At what thickness of a film with (110) faces does GaAs (zinc blende) reach an electron affinity of 3.888 eV, within 0.010 eV? To find out, I run calculations with HSE06@PBE in GPAW. All structures had first been relaxed using r2SCAN. Runs are possible only at the following settings: 6.1, 10.2, 14.3 and 18.4 Å.

The run at 10.2 Å comes out at 3.915 eV.

This is above the target. To see how the value responds, I run at 14.3 Å as well and get 3.887 eV.

The run at 14.3 Å, with 3.887 eV, meets the target. Two runs were needed.